We search for the share of O replaced by N that sets the volume per atom of VO (rock salt) to 8.81 Å³ within 0.02 Å³. Each run uses r2SCAN in the unnamed code. Calculations are available only at 0, 50, 75 and 100 %.

We begin with 100 %, which gives 8.61 Å³. At the edge of the available range, the first setting gives a value below the target. The search is thus restricted to one side. Setting 75 % is tried next and yields 8.70 Å³.

A straight line through the last two runs reaches the target near 44 %. The nearest available setting is 50 %. It gives 8.80 Å³. This is within the tolerance, so no further run is needed.